### Tuning the minimum direct gap of MoSe2 (single layer) by biaxial strain in its plane

The question is at which biaxial strain in its plane the minimum direct gap of MoSe2 (single layer) equals 1.41 eV, to within 0.01 eV. It is answered by MS2 calculations carried out in GPAW. Runs are available only at the following settings: 0, +0.75, +1.5 and +2.25 %.

The first run is made at 0 % and gives 1.53 eV. First run: boundary setting, value too high. Consequently only one direction is open. The next run, with +0.75 %, returns 1.45 eV. Direction correct, step insufficient. Next run at +2.25 %: 1.31 eV. The last two results, joined by a straight line, put the target near +1.18 %. The run is made at +1.5 %, the closest available setting, and gives 1.38 eV. Between +0.75 % and +1.5 %, two neighbouring settings, the computed value passes through the target of 1.41 eV. Neither run lies within the tolerance, however. The nearest value, 1.38 eV, belongs to +1.5 %. A linear fit through both results reaches the target at about +1.18 %.